# The biaxial strain in the (001) plane required for a set minimum direct gap in Pb3Se2S (Immm)

For Pb3Se2S (Immm), the minimum direct gap depends on the biaxial strain in the (001) plane. Using HSEsol in the unnamed code, we search for the biaxial strain in the (001) plane that gives 0.782 eV, within 0.005 eV. The crystal structures were relaxed beforehand with r2SCAN. Consider only 0, +1.2, +2.4 and +3.6 %, since runs at any other setting are not possible here.

At 0 %, the calculation yields 0.723 eV.

At the outermost setting the value is too low. The remaining candidates all lie on one side, and the next is +1.2 %. This run gives 0.752 eV.

A linear estimate based on the last two runs gives about +2.4 %. At +2.4 %, the nearest available setting, the result is 0.784 eV.

The result is within the tolerance of the target value, so no further run is needed. The search took three runs.